The task was to find the biaxial strain in the (001) plane at which the density of NbW2Mo2 (Fmm2) reached 13.479 g/cm³, within 0.020 g/cm³. This was determined with PBE calculations in CP2K 2026.2. No runs could be made outside the settings -1.5, -0.75, 0, +0.75 and +1.5 %.

The search started at 0 %, which gave 13.253 g/cm³. It was known that stretching a crystal usually lowers its density. As the current value was too low, the search moved to -0.75 %, which gave 13.362 g/cm³. By linear estimate from the two latest runs, the target lay near -1.56 %. The next run used -1.5 % and gave 13.474 g/cm³. This satisfied the target value, 13.479 g/cm³, within the tolerance. The search was stopped after three runs.